The search looks for the biaxial strain in the (010) plane that brings the mean nearest-neighbour distance of NiSbTe4 (P2/m) to 2.6994 Å within 0.0003 Å, using PBE+D3(BJ) calculations in VASP 6.6.1. The available settings are -1.6, -0.8, 0, +0.8 and +1.6 %. Runs at other settings are not possible.

At -1.6 %, the first calculation gives 2.6853 Å.

The value is too low, and stretching a crystal usually moves its atoms apart. The next setting is therefore 0 %, with a result of 2.6973 Å.

The last step went the right way but not far enough, so the next run is at +0.8 %, further on. It gives 2.6995 Å.

This meets the target 2.6994 Å within the tolerance. The search ends here, after three runs.